In this section, the biaxial strain in the (001) plane was sought at which the strain normal to the plane of Co3NiSi8 (Cmmm) reached 0.6 % to within 0.1 %. The runs were made with PET-MAD-S 1.6 in UPET. Calculations could be performed at -1.6, -0.8, +0.8 and +1.6 %, and at these settings alone.

The value obtained in the first run, at +0.8 %, was −0.6 %.

So far the result had been too low. It is known that a crystal that is stretched in a plane usually gets thinner across it. The search therefore moved to −0.8 %, and this gave 0.6 %.

With this value inside the tolerance, the search was complete after two runs.